Target: an effective electron mass of 0.70 mₑ, within 0.02 mₑ, among 16 crystals of space group Pmm2. Each candidate is calculated separately with PBEsol in VASP 6.6.1. The table lists the band gap of each candidate, known from previous calculations.

| candidate | band gap (eV) |
|---|---|
| Ga3As2P | 0.8 |
| LiHf2AlO6 | 2.2 |
| NaLiTa2O6 | 2.2 |
| LiZr2AlO6 | 2.2 |
| Al5BAs6 | 0.8 |
| SrZnAsI | 0.9 |
| KLiTa2O6 | 2.1 |
| ZrHfSe2O2 | 0.7 |
| LiInSi2O6 | 1.9 |
| Mg2Cd2Te3S | 1.1 |
| KScZr2O6 | 3.6 |
| ScTi2AuO6 | 1.3 |
| ZnHgPI | 1.2 |
| RbLiTa2O6 | 2.1 |
| YAgSO | 0.6 |
| Al4Sb3P | 0.5 |

For crystals of space group Pmm2, previous results show the effective electron mass is mostly larger where the band gap is larger. We use this to pick the next candidate.

First candidate: Ga3As2P. Its effective electron mass comes out at 0.05 mₑ. Too low. Going to a larger band gap, I picked KScZr2O6 (3.6 eV), which gives 0.71 mₑ. This crystal fits the target of 0.70 mₑ. The search ends here.